PBE calculations in SIESTA 5.4.2, done one candidate at a time, are used to find which of 8 crystals of space group Pbcn has a lattice parameter c within 0.010 Å of 4.931 Å.

Each candidate is listed with its mean atomic mass, which is known beforehand.

<table>
<tr><th>candidate</th><th>mean atomic mass (u)</th></tr>
<tr><td>Mo2C</td><td>68</td></tr>
<tr><td>ZrO2</td><td>41</td></tr>
<tr><td>SnO2</td><td>50</td></tr>
<tr><td>NbVO4</td><td>35</td></tr>
<tr><td>HfO2</td><td>70</td></tr>
<tr><td>TiO2</td><td>27</td></tr>
<tr><td>W2C</td><td>127</td></tr>
<tr><td>NbO2</td><td>42</td></tr>
</table>

For crystals of space group Pbcn, earlier results suggest that the lattice parameter c is mostly larger where the mean atomic mass is higher. We use this as a guide.

HfO2 is the first candidate. Its result is 5.250 Å.

The result lies above the target, so we pick TiO2, whose mean atomic mass of 27 u is lower. Its result is 4.936 Å.

With this result inside the tolerance, the search stops here, after two runs.